Screening crystals that contain yttrium by effective electron mass

There are 11 crystals that contain yttrium to choose from, and the aim is an effective electron mass of 1.508 mₑ, within 0.050 mₑ. Each candidate's effective electron mass is computed separately at the PBEsol level in VASP.

For each candidate the band gap has been computed before, and the results are set out here.

```
candidate            band gap (eV)
YSc2AlGa4N8 (I-4m2)            1.7
YAlGaN3 (I4mm)                 0.8
Y3Al2InN6 (Cm)                 1.4
LaY3O6 (P3m1)                  4.0
Y2O3 (P-42_1c)                 3.4
YSc2Al3N6 (P2/m)               0.7
YNbNi2Sn2 (R3m)                0.4
LuYTa2O8 (P2)                  4.0
Y3ScIn2N6 (Pmmm)               0.4
La2YScO6 (P2_1/c)              4.2
Y2Ga3N5 (R-3m)                 1.2
```

In earlier results for crystals that contain yttrium, the band gaps and effective electron masses have mostly risen together, a larger band gap usually meaning a larger effective electron mass. The selection follows this pattern.

First in line is YSc2Al3N6, with a calculated effective electron mass of 0.260 mₑ. The value lies below the target, and La2YScO6, whose band gap of 4.2 eV is larger, is tried next. The result is 1.488 mₑ. The target of 1.508 mₑ is matched to within the tolerance, and the search among the crystals stops here.